# The band gap of crystals that contain silicon: locating a chosen value

Which of 14 crystals that contain silicon has a band gap of 3.52 eV, within 0.20 eV? The band gap is calculated with MGGAC in VASP for one candidate at a time. The structures used here had been relaxed beforehand with HSE06. Listed below is the mean atomic mass of every candidate, which is known in advance.

| candidate | mean atomic mass (u) |
|---|---|
| Lu3Si5N9O (Pbcm) | 44.9 |
| CdAg2SiSe2S2 (C2) | 72.3 |
| Zn4SiGeO8 (I-4) | 35.0 |
| Zn2SiO4 (I-42d) | 31.8 |
| MgAg2SiTe4 (I-4) | 97.3 |
| ZnAg2SiTe4 (I-4) | 102.5 |
| LaYSi2O7 (C2) | 36.0 |
| LaYSi2O7 (C2/m) | 36.0 |
| Cd4SiGeO8 (P2/m) | 48.5 |
| LaYSi2O7 (C2/c) | 36.0 |
| SiGe (zinc blende) | 50.4 |
| Al3Si5N9O (Pbcm) | 20.2 |
| CoAg2SiTe4 (I-4) | 101.6 |
| Si5SnN8 (Pm) | 26.5 |

Earlier results for crystals that contain silicon show that those with a higher mean atomic mass mostly have a smaller band gap, which guides the choice among these candidates.

To begin with, Zn4SiGeO8 is calculated and yields 3.15 eV. That is too low, so a crystal with a lower mean atomic mass comes next: Si5SnN8, whose mean atomic mass is 26.5 u. It gives 4.04 eV. A straight line through the last two results puts the target at a mean atomic mass of about 31.5 u. Of those left, Zn2SiO4 comes nearest (31.8 u), and it gives 3.57 eV. Since this is within the tolerance of the target value, this crystal is the one that was looked for, found after three runs.